For LiGaO2 (P4/mmm), the goal is a minimum direct gap of 1.32 eV within 0.03 eV, and the strain along [001] under uniaxial stress that gives it is sought through LDA calculations in Quantum ESPRESSO 7.5. Only the settings -1.6, -0.8, 0, +0.8 and +1.6 % were available for the runs.

The first run, at 0 %, gives 1.59 eV.

A second run at +1.6 % is needed, because the value is too high and one point alone does not show the direction. It gives 1.34 eV.

Here the target of 1.32 eV is met within the tolerance, after two runs in total.